Which of 12 crystals that contain oxygen has a mean nearest-neighbour distance of 2.127 Å, within 0.010 Å? The mean nearest-neighbour distance is determined for one candidate at a time with CP2K 2026.2 using PBE. For all candidates the mean atomic mass is available in advance, as the following table shows.

| candidate | mean atomic mass (u) |
|---|---|
| HfTi3O8 (Cmmm) | 37.51 |
| BaSrTiPbO6 (Pmm2) | 57.60 |
| HfTiO4 (I4_1/amd) | 48.39 |
| SrCaTi2O6 (Amm2) | 31.94 |
| Ba2TiSnO6 (P4/mmm) | 53.72 |
| ZrTiPb2O6 (Fm-3m) | 64.95 |
| Ca2VInO6 (P2_1/c) | 34.19 |
| In2O (Pn-3m) | 81.88 |
| KLiTa2O6 (R32) | 50.39 |
| MgGa2O4 (spinel) | 32.54 |
| Li2TaNbO6 (Pmm2) | 38.37 |
| ScInO3 (R3c) | 41.55 |

Earlier results for crystals that contain oxygen point to a common trend: where the mean atomic mass is higher, the mean nearest-neighbour distance is mostly larger as well. This relation guided the choice of candidates.

The first candidate is HfTi3O8, whose mean nearest-neighbour distance comes out as 1.975 Å.

Because the last value is too low, BaSrTiPbO6 is chosen next for its higher mean atomic mass of 57.60 u, yielding 2.128 Å.

The crystal thus satisfies the requirement, and the search concluded after two runs.